Goal: find the biaxial strain in the (100) plane at which the minimum direct gap of Ga2O3 (C2/m) reaches 4.082 eV, within 0.010 eV. Calculations with HSE06 in VASP are used to answer this. Structures were relaxed beforehand with r2SCAN. Runs can be done at -2.4, -1.2, 0, +1.2 and +2.4 % only.

A first run is made at +1.2 % and gives 4.151 eV. The value lies above the target. Since one run cannot tell which direction helps, a second is made at 0 %, with 4.217 eV. From the last two runs, a linear estimate gives roughly +2.5 %. The closest setting that can be run is +2.4 %, and it yields 4.078 eV. That is within tolerance, so the search stops here.